### Determination of the share of Ca replaced by Ba yielding a specified mean nearest-neighbour distance for CaClF (P4/nmm)

For CaClF (P4/nmm), the share of Ca replaced by Ba that brings the mean nearest-neighbour distance to 2.81 Å within 0.01 Å was sought through calculations with WC in SIESTA. The settings available for the runs are limited to 0, 25, 75 and 100 %.

At 75 %, the first calculation yielded 2.67 Å.
As the value was too low and the direction of change was not yet known, a second run was made at 25 %. It gave 2.58 Å.
The direction proved wrong, and a run on the opposite side at 100 % gave 2.81 Å.
With this, the target was reached to within the tolerance after three runs in total.